**Finding the biaxial strain in the (001) plane that gives Ni3Pt (Cu3Au type) a chosen minimum optical phonon frequency**

Here the task is to find the biaxial strain in the (001) plane that brings the minimum optical phonon frequency of Ni3Pt (Cu3Au type) to 160.0 cm⁻¹, with a tolerance of 0.5 cm⁻¹. The runs are done with PBEsol in the unnamed plane-wave code. I can only run the calculation at 0, +0.5, +1 and +1.5 %, so I will restrict the search to these settings.

To start, I take +1 % and get 153.7 cm⁻¹. Too low, then. I do not yet know which way to move, so I try +1.5 %, which gives 149.8 cm⁻¹. Drawing a straight line through the last two results, I expect the target near +0.19 %. I take the closest available setting, 0 %, and get 160.1 cm⁻¹. This is near enough to 160.0 cm⁻¹, and the search is finished.

The next table gathers the runs described so far, listed in the order I ran them.

| strain (%) | min. optical phonon at Γ (cm⁻¹) |
|---|---|
| 1 | 153.7 |
| 1.5 | 149.8 |
| 0 | 160.1 |